The question is at which pressure the lattice parameter a of HfCo2Si2 (I4/mmm) reaches 3.6640 Å, within 0.0050 Å. Calculations with PBE in GPAW 26.7.0 answer it. The available settings are limited to 0, 4, 8, 12 and 16 GPa.

We begin with a run at 0 GPa. This gives 3.7353 Å. The last value was too high. It is known that pressure usually shortens the lattice parameters. We therefore try 4 GPa. With this setting the result is 3.7093 Å. A straight line through the last two runs reaches the target at about 11.0 GPa. The nearest available setting is 12 GPa. It gives 3.6638 Å. That meets the target of 3.6640 Å. No further runs are needed.